**Search over pressure for a target lattice parameter a of Hf (hcp)**

The aim was to find the pressure at which the lattice parameter a of Hf (hcp) reached 3.16 Å, within 0.01 Å. This was determined by calculations with r2SCAN in the unnamed plane-wave code. Runs were possible only at the following settings: 0, 1, 2 and 4 GPa.

At 0 GPa, the initial calculation yielded 3.20 Å.

The current value was too high, and because pressure usually shortens the lattice parameters, the search turned to the side this implied. At 1 GPa the result was 3.19 Å.

A linear estimate from the last two runs placed the target near 4.0 GPa. The run was made at the closest available setting, 4 GPa, and gave 3.16 Å.

As this was within the tolerance, the search stopped at that point.